The search described here concerns the pressure at which the minimum direct gap of HfWO5 (I4mm) attains 3.31 eV, allowing a deviation of 0.01 eV. It relies on calculations with HSE06@PBE, run in GPAW. The crystal structures used in these calculations had previously been relaxed with PBE. The set of permitted settings comprises 0, 2.5, 5 and 10 GPa and nothing beyond these.

A first calculation is carried out at 0 GPa and returns 3.26 eV.

At the limit of the range the value obtained was lower than required. The search therefore moves inward to 5 GPa, for which the calculation gives 3.36 eV.

The last two runs, joined by a straight line, indicate the target at roughly 2.5 GPa. The closest setting that can be used is 2.5 GPa, where the result is 3.31 eV.

This agrees with the target within the tolerance, so no further calculation is required.